Finding the share of S replaced by Se that gives WS2 (single layer) a target mean nearest-neighbour distance

Here we search for the share of S replaced by Se that brings the mean nearest-neighbour distance of WS2 (single layer) to 2.4605 Å within 0.0060 Å, using r2SCAN in VASP. The available settings are 0, 16.7, 66.7, 83.3 and 100 %, and no others can be used for a run.

We start at 100 % and obtain 2.5358 Å.

With the first run at one end of the range giving too high a value, the search can only continue toward the other end. The next step is 66.7 %, which yields 2.4642 Å. This is close enough to 2.4605 Å, so the search is complete after two runs.